# Finding the share of Se replaced by Te at which CaSe (rock salt) reaches a target transverse speed of sound

Calculations with PET-OMAD-S in UPET 0.3.1 determine at which share of Se replaced by Te the transverse speed of sound of CaSe (rock salt) reaches 2.46 km/s within 0.02 km/s. Computations were restricted to 0, 25, 50, 75 and 100 %.

The calculation at 50 % comes first and gives 2.59 km/s.

The value is too high. Since a single run gives no direction, a second run follows at 75 %, giving 2.46 km/s.

This lies within tolerance, so the search stops after two runs.